### Searching crystals of space group I4/mmm that contain iridium for a target shear modulus

Among 15 crystals of space group I4/mmm that contain iridium, one with a shear modulus of 74.8 GPa is sought. The tolerance is 5.0 GPa. Candidates are calculated one after the other with MACE-MPA-0 in MACE 0.3.16. Earlier calculations give the formation energy of each candidate. The table lists them.

```
candidate  formation energy (eV/atom)
CuIr2                            0.10
Ni2CuIr                          0.03
Fe4Ni4Ir                        -0.03
NbAl5Ir2                        -0.64
Co2Ir                            0.07
Cu2Ir                            0.15
HoIr2Sn2                        -0.39
V7Ir                            -0.25
Ni2IrSi6                        -0.41
NiIrRu2                          0.07
NiCuIr2                          0.15
Co2Ir2Ru                         0.03
Ir2Si2Ge                        -0.35
Co4Ir                            0.06
Co4IrSi10                       -0.49
```

Earlier results cover crystals of space group I4/mmm that contain iridium. In them, a higher shear modulus usually accompanies a higher formation energy. That trend guides which candidate comes next. A first calculation for Ni2IrSi6 gives 45.2 GPa. This lies below the target. The search moves to a higher formation energy. The candidate is V7Ir (-0.25 eV/atom), and it gives 67.6 GPa. Too low. The next pick is Ni2CuIr, whose formation energy is higher, at 0.03 eV/atom. The result is 93.5 GPa. The result is too high. Next comes Fe4Ni4Ir, with a lower formation energy of -0.03 eV/atom. Its value is 75.6 GPa. This crystal is the one sought. The search ends.